## Target mean nearest-neighbour distance of Sn4As3 (R-3m) and the corresponding strain along [1-100] under uniaxial stress

For Sn4As3 (R-3m), the strain along [1-100] under uniaxial stress that brings the mean nearest-neighbour distance to 2.821 Å within 0.001 Å was sought through calculations with PET-MAD-S 1.6 in UPET. Only the values 0, +1.2, +2.4 and +3.6 % can be sampled in the calculations.

Initially, a value of 2.814 Å was obtained at 0 %. Because stretching a crystal usually moves its atoms apart, a value that is too low indicates on which side the next setting should lie. Accordingly, +2.4 % was tried, with a result of 2.821 Å. The search was concluded at +2.4 %, where 2.821 Å meets the target, after two runs.